# Which of the crystals that contain hafnium has the wanted band gap?

The task is to find, among 14 crystals that contain hafnium, a crystal whose band gap is 4.362 eV, to within 0.200 eV. Each candidate is calculated in turn with TPSS in Quantum ESPRESSO 7.5. These calculations start from structures that had been relaxed with PBEsol, not with the method used for the values themselves.

The mean atomic mass is already known for every candidate and is listed in the table below.

```
candidate  structure  mean atomic mass (u)
HfN        NiAs type                 96.25
Sr2HfTiO6      Fm-3m                 49.76
HfC           P6_3mc                 95.25
KLaHf2O6        Amm2                 63.10
Sr2HfTiO6       Pmm2                 49.76
Zr3HfO8        P-4m2                 48.35
BaHfS3          P4mm                 82.40
Ba2HfTiO6       Pmm2                 59.70
HfN         wurtzite                 96.25
MgHfS3          P4mm                 59.80
HfO2        fluorite                 70.16
Zr3HfS8        P-4m2                 59.05
Zr3Hf3N8        R-3m                 65.80
HfO2        P4_2/mnm                 70.16
```

Since earlier results for crystals that contain hafnium show that a higher mean atomic mass mostly goes with a smaller band gap, we can use the mean atomic mass to guide the choice.

1. The first candidate is Zr3Hf3N8, with a band gap of 0.767 eV.
2. That is too low, so the next candidate should have a lower mean atomic mass: Zr3HfO8, at 48.35 u. It gives 4.346 eV.

This crystal therefore meets the target, and the search stops after two runs.